Using ABINIT at the PBEsol level, we search for the share of Li replaced by Na that brings the band gap of LiAlO2 (P4_12_12) to 3.82 eV within 0.05 eV. Within this study, simulations are restricted to 0, 25, 50, 75 and 100 %.

At 50 %, the initial calculation yields 4.08 eV.
This is too high, and one run does not indicate the direction, so a second run at 100 % follows. It gives 3.66 eV.
Linear estimation from the last two points suggests about 81 %, so 75 % is run next, yielding 3.84 eV.
Since this matches the target of 3.82 eV within the tolerance, no further runs are needed.